At what share of Sc replaced by In does the volume per atom of YSc2AlN4 (R3m) come to 11.81 Å³, within a tolerance of 0.03 Å³? Calculations with PET-MAD-S 1.6 in UPET 0.3.1 are used to find out. For this question the available runs cover 0, 25, 50, 75 and 100 % only.

At 0 %, the starting point, the calculation yields 11.32 Å³. The opening run sat at the end of the available range and fell short of the target. Only one direction is left to try, so 25 % follows, with a result of 11.52 Å³.

Taking a straight line through the previous two runs, the target falls at about 61 %, and the closest setting that can be used, 50 %, produces 11.68 Å³. A linear estimate from the last two results puts the target near 70 %, so the next run is at 75 %, the closest setting available, and gives 11.81 Å³. The value is close enough to the target of 11.81 Å³, which ends the search after four runs.